The target is a minimum direct gap of 1.602 eV, within 0.200 eV. The candidates are 12 crystals that contain magnesium. Each is calculated in turn with HISS in the unnamed code. All structures had been relaxed with r2SCAN before this step. The mean atomic mass is known for all candidates. The table gives it.

<table>
<tr><th>candidate</th><th>mean atomic mass (u)</th></tr>
<tr><td>MgCdPb2P4 (I-4)</td><td>84.4</td></tr>
<tr><td>MgPb2Te2Se (I4/mmm)</td><td>128.8</td></tr>
<tr><td>MgNb2S4 (Pnnm)</td><td>48.3</td></tr>
<tr><td>Mg2GaAgSe4 (I-42m)</td><td>67.8</td></tr>
<tr><td>MgZn2N2 (P-3m1)</td><td>36.6</td></tr>
<tr><td>LiMg2InS4 (I-42m)</td><td>37.3</td></tr>
<tr><td>Mg2C3 (Pnnm)</td><td>16.9</td></tr>
<tr><td>MgHg2S3 (Imm2)</td><td>86.9</td></tr>
<tr><td>Mg2Ge (antifluorite)</td><td>40.4</td></tr>
<tr><td>MgAl2O4 (spinel)</td><td>20.3</td></tr>
<tr><td>MgGeP2 (I-42d)</td><td>39.7</td></tr>
<tr><td>MgZrTiO5 (Cmc2_1)</td><td>30.4</td></tr>
</table>

Earlier results for crystals that contain magnesium show a pattern. Those with a higher mean atomic mass mostly have a smaller minimum direct gap. This guides the choice.

The first candidate is Mg2GaAgSe4. Its minimum direct gap comes out as 2.936 eV. The value is too high. We choose MgHg2S3, whose mean atomic mass is higher, at 86.9 u. It returns 1.921 eV. This is too high. So a crystal with a higher mean atomic mass comes next. That is MgPb2Te2Se, with a mean atomic mass of 128.8 u. It gives 1.663 eV. That is the crystal we wanted. The search took three runs.